At which biaxial strain in the (010) plane does the in-plane stress of CsYCdSe3 (Cmcm) reach -1.46 GPa, within 0.10 GPa? We answer this with calculations using PBE in VASP. Runs are available at -2, -1, +1 and +2 % and at no other settings.

Our starting point is +1 %, which gives 0.64 GPa.

It helps to recall that more stretching needs more tensile stress. With the value too high, this points us toward -2 %, which gives -1.42 GPa.

That is within the tolerance, and no further runs are needed.